Runs at different values of the biaxial strain in the (001) plane were performed with PET-MAD-S 1.6 in UPET 0.3.1 in order to bring the strain normal to the plane of SnO2 (rutile) to 0.8 %, within 0.1 %. Only the settings -1.6, -0.8, +0.8 and +1.6 % could be sampled in the runs.

The first calculation, at +1.6 %, gives -1.0 %.

Because a crystal that is stretched in a plane usually gets thinner across it, and the current value is too low, the search was moved to -0.8 %. There, 0.6 % was obtained.

The previous step went in the right direction but not far enough. The next calculation is therefore performed further on, at -1.6 %, and gives 1.2 %.

Neither -1.6 % nor -0.8 % gives a result within the tolerance of the target, although these neighbouring settings bracket 0.8 %. The closest result is that of -0.8 %, 0.6 %. By linear interpolation, the target would be reached at about -1.07 %.